# Biaxial strain in the (11-20) plane and the volume per atom of MgCdSn2O6 (R3)

At which biaxial strain in the (11-20) plane does the volume per atom of MgCdSn2O6 (R3) reach 12.665 Å³, within 0.040 Å³? This is answered by calculations with PBE in CP2K 2026.2. The admissible settings are -2.4, -1.2, 0, +1.2 and +2.4 %, and no values between them are computed.

The search starts at 0 %. The result there is 12.839 Å³.

The current value is too high, and stretching a crystal usually gives it more volume. Accordingly, -1.2 % is chosen next. It gives 12.639 Å³. This agrees with the target of 12.665 Å³ to within the tolerance, which ends the search after two runs.